At which strain along [110] under uniaxial stress does the density of Fe (bcc) reach 8.11 g/cm³, within 0.01 g/cm³? This is determined by calculations with PET-OMat-S in UPET. Runs are possible only at the following settings: 0, +0.75, +1.5 and +2.25 %.

The search begins at 0 %, which gives 8.14 g/cm³. Because stretching a crystal usually lowers its density, and the value obtained so far is too high, the search was moved to +0.75 %. This run gave 8.11 g/cm³. The value is within the tolerance, and the search was stopped here, after two runs.